# Finding a crystal with a wanted shear modulus among crystals of space group P4/mmm that contain oxygen

We search 12 crystals of space group P4/mmm that contain oxygen for a shear modulus of 53 GPa, within 3 GPa. Candidates are calculated one by one with MACE-MPA-0 in MACE.

The table below shows the volume per atom of each candidate, as found in earlier calculations.

```json
[
  {"candidate": "LaHf2AgO6", "volume per atom (Å³)": 13.867},
  {"candidate": "MoTeO6", "volume per atom (Å³)": 14.085},
  {"candidate": "Ba2Sn3PbO9", "volume per atom (Å³)": 14.438},
  {"candidate": "CsGaRe2O6", "volume per atom (Å³)": 13.810},
  {"candidate": "Pt2SeO", "volume per atom (Å³)": 15.506},
  {"candidate": "SrCaNb2O6", "volume per atom (Å³)": 13.365},
  {"candidate": "EuHfSO2", "volume per atom (Å³)": 17.311},
  {"candidate": "Ba2SrPbO", "volume per atom (Å³)": 32.148},
  {"candidate": "ZrHgSeO2", "volume per atom (Å³)": 19.332},
  {"candidate": "SrEuTi2O6", "volume per atom (Å³)": 12.268},
  {"candidate": "RbHf2InO6", "volume per atom (Å³)": 15.365},
  {"candidate": "GdTiSO2", "volume per atom (Å³)": 14.690}
]
```

A guide for crystals of space group P4/mmm that contain oxygen: when the volume per atom is larger, the shear modulus is mostly lower. Earlier results show this. First comes ZrHgSeO2, with a result of 43 GPa. Since the value is too low, the next candidate has a smaller volume per atom. That is EuHfSO2, with 17.311 Å³. Its result is 52 GPa. So this crystal is the one. The search took two runs.